This search went through 16 crystals of four elements to find one with a minimum direct gap of 4.664 eV, within 0.100 eV, with the minimum direct gap obtained for each candidate in turn from PBE calculations in VASP.

We started from the mean nearest-neighbour distance of the candidates, which earlier calculations had already provided, as given below.

<table>
<tr><th>candidate</th><th>mean nearest-neighbour distance (Å)</th></tr>
<tr><td>Cs2Al2SO3 (R-3m)</td><td>2.2555</td></tr>
<tr><td>Ca2ScTaO6 (Pmm2)</td><td>2.0303</td></tr>
<tr><td>RbTiCuN2 (P-4m2)</td><td>2.2187</td></tr>
<tr><td>AlGaIn2O6 (P-6m2)</td><td>1.9848</td></tr>
<tr><td>LaYSc2O6 (P4/mmm)</td><td>2.1824</td></tr>
<tr><td>LiNb2HO6 (R3)</td><td>1.7487</td></tr>
<tr><td>Sc4Al2InN7 (I4mm)</td><td>2.1192</td></tr>
<tr><td>Al3In2SbAs4 (R3m)</td><td>2.5345</td></tr>
<tr><td>CsScMo2O8 (P-3m1)</td><td>1.9321</td></tr>
<tr><td>K2La2Sn3O10 (I4/mmm)</td><td>2.1680</td></tr>
<tr><td>Sc2BeP2S (P-6m2)</td><td>2.3159</td></tr>
<tr><td>LaYCu2O4 (C2/m)</td><td>1.9580</td></tr>
<tr><td>Ba4TaGaO8 (C2/m)</td><td>2.2301</td></tr>
<tr><td>Li2Co3SbO8 (R-3m)</td><td>1.9473</td></tr>
<tr><td>ZrHfSi2O8 (C222)</td><td>1.8443</td></tr>
<tr><td>Sc2P3H3O9 (P6_3/m)</td><td>1.5497</td></tr>
</table>

For crystals of four elements, earlier results had shown that the mean nearest-neighbour distance and the minimum direct gap mostly moved in opposite directions, with a larger mean nearest-neighbour distance giving a smaller minimum direct gap. We relied on this when choosing.

We started with Cs2Al2SO3, which gave 3.534 eV. That was too low, so a crystal with a smaller mean nearest-neighbour distance came next: Ca2ScTaO6, whose mean nearest-neighbour distance was 2.0303 Å. It gave 3.064 eV. With Ca2ScTaO6, the result moved away from the target although the rule of thumb suggested otherwise, so the mean nearest-neighbour distance was not the only factor at work. The search continued. With the result too low, we chose LiNb2HO6, whose mean nearest-neighbour distance of 1.7487 Å was smaller. Its calculation gave 3.260 eV. The result was below the target, and we moved to a smaller mean nearest-neighbour distance with Sc2P3H3O9 (1.5497 Å), which gave 4.682 eV. That result matched 4.664 eV within the tolerance, so the search stopped after four runs.